### A search over biaxial strain in the (111) plane for a chosen mean nearest-neighbour distance of NaBr (rock salt)

Calculations with r2SCAN in VASP 6.6.1 were used to determine at which biaxial strain in the (111) plane the mean nearest-neighbour distance of NaBr (rock salt) came to 2.979 Å, within 0.002 Å. The calculations were restricted to the settings 0, +1, +2 and +3 %, and no other values were accessible.

The first run, at 0 %, gave 2.966 Å. The value so far was too low. Since stretching a crystal usually moves its atoms apart, the next run used +1 %, which gave 2.978 Å. The result lay within the tolerance of the target, so the search for 2.979 Å was complete after two runs.